Calculations with PBE in VASP are used to find the biaxial strain in the (11-20) plane at which the strain normal to the plane of Al3Sb2As (P3m1) comes to -1.597 %, within 0.200 %. For this question, results can be obtained at -3, -1.5, +1.5 and +3 % only.

A first run was made at +1.5 %, giving -0.833 %. It is known that a crystal that is stretched in a plane usually gets thinner across it. As the current value is too high, +3 % is chosen for the next run, and a value of -1.571 % is obtained. This agrees with the target of -1.597 % within the tolerance. The search is therefore completed, after two runs.